The question addressed here is which of 14 crystals that contain indium has a minimum direct gap of 2.259 eV, within 0.080 eV. The minimum direct gap is calculated for one candidate at a time with PBE in GPAW 26.7.0. The crystal structures used in these calculations had previously been relaxed with LDA. For all candidates, the mean atomic mass is available beforehand and appears in the table that follows.

```
candidate	structure	mean atomic mass (u)
Sc2InN3	I4/mmm	41.1
AlIn3O6	R3	46.7
Y2AlGa2InN6	P1	45.3
In3AsP2	P6_3mc	80.2
In4AsP3	Amm2	78.4
GaInN2	P3m1	53.1
In2AsP	P-4m2	83.9
AlGaIn4N6	P3m1	53.3
YSc3InN5	Cm	40.9
In2Se3	P6_1	93.3
InHO2	Pnnm	37.0
Al2GaInS6	Cm	43.1
In2AsP	P3m1	83.9
AlInO3	C2/m	38.0
```

Prior results for crystals that contain indium suggest that the minimum direct gap is mostly smaller where the mean atomic mass is higher, and the search makes use of this relation.

The initial candidate, AlGaIn4N6, gives a value of 0.373 eV. This result is too low, so a crystal with a lower mean atomic mass is taken next: InHO2, whose mean atomic mass is 37.0 u. It gives 2.264 eV. This crystal thus satisfies the condition of the search, which ends here.